The question is at which biaxial strain in the (001) plane the in-plane stress of FeNiPt2 (P4/mmm) comes to −5.62 GPa to within 0.50 GPa. It is answered by calculations with rMS-RPBEl in VASP. Calculations can be carried out at the following settings only: -1.5, -0.75, +0.75 and +1.5 %.

First setting: +1.5 %. Result: 4.44 GPa. At this stage the result is too high, and more stretching needs more tensile stress. Setting +0.75 % is therefore run next. It gives 2.32 GPa. On a linear estimate the target lies at about −2.06 %. Of the settings available, −1.5 % is nearest. It gives −5.53 GPa. The result agrees with the target of −5.62 GPa to within the tolerance, so the search is complete after three runs.